Which pressure gives SiGe (C2/c) the wanted density

To find the pressure at which the density of SiGe (C2/c) is 3.830 g/cm³, within 0.005 g/cm³, I ran a series of calculations with PBE in VASP 6.6.1. I should add that I can only run the calculations at 0, 0.5, 1, 1.5 and 2 GPa and at nothing in between.

The first setting was 0.5 GPa, with a result of 3.806 g/cm³. The value so far was too low, and since pressure raises the density, the next setting had to lie on the side that corrects this. I chose 1 GPa, which gave 3.831 g/cm³. Since this lies within the tolerance, the search was complete after two runs. An interpolation between the runs puts exactly 3.830 g/cm³ at around 0.980 GPa.